Target: band gap = 1.32 eV ± 0.20 eV. Candidates: 13 crystals that contain gallium. Method: HSE06 in the unnamed code, one candidate per run. The atomic positions and cell shapes come from an earlier relaxation with PBEsol.

Known mean atomic mass of the candidates:

```
candidate             mean atomic mass (u)
ScGaO3 (R3c)                         32.54
YGaO3 (R32)                          41.33
LiGaS2 (Amm2)                        35.20
Ga2O3 (R-3c)                         37.49
Y3ScGa4In4N12 (P3m1)                 50.75
AlGaAsN (P3m1)                       46.41
AlGaAsP (Pm)                         50.65
Ga3Sb2P (I-4m2)                      80.61
Ga3AlN4 (P3m1)                       36.52
AlGaIn4N6 (P3m1)                     53.34
YAl3Ga2N6 (P3m1)                     32.78
Ga3InN4 (P3m1)                       47.50
YAl6GaIn4N12 (P1)                    39.50
```

For crystals that contain gallium, earlier results indicate that the band gap is mostly smaller where the mean atomic mass is higher. The search uses this as a guide.

1. The first candidate is YAl6GaIn4N12, with a band gap of 2.81 eV.
2. Too high. Next: Y3ScGa4In4N12, with a higher mean atomic mass (50.75 u). Result: 2.41 eV.
3. The value is above the target, which calls for a higher mean atomic mass. AlGaIn4N6, at 53.34 u, gives 1.31 eV.

With this result the crystal matches the target of 1.32 eV within the tolerance, and the search stops.